Adjusting biaxial strain in the (0001) plane to reach a target volume per atom in Fe2Co (R32)

This search looks for the biaxial strain in the (0001) plane that brings the volume per atom of Fe2Co (R32) to 9.753 Å³ within 0.020 Å³. All runs use PET-MAD-S 1.6 in UPET. We can run the calculations at -2.25, -1.5, -0.75 and 0 %, and at no other settings.

At −1.5 %, the first result is 9.639 Å³. So far the result is too low. It is known that stretching a crystal usually gives it more volume. Following this, the search moves to −0.75 % and obtains 9.747 Å³. This lies within the tolerance, so the search ends here.